For ZnCdO2 (P3m1), we search for the thickness of a film with (11-20) faces that brings the mean nearest-neighbour distance to 1.9710 Å, within 0.0010 Å. Each run uses r2SCAN in VASP. Only the settings 5.1, 6.8, 8.4 and 10.1 Å are available for a run, and the search stays within them.

Starting at 5.1 Å, we find 1.9631 Å. The search starts at the end of the available range, but the value there is too low. As a result, every remaining candidate lies on one side, and 6.8 Å comes next. It yields 1.9710 Å. The result falls within the tolerance, which completes the search.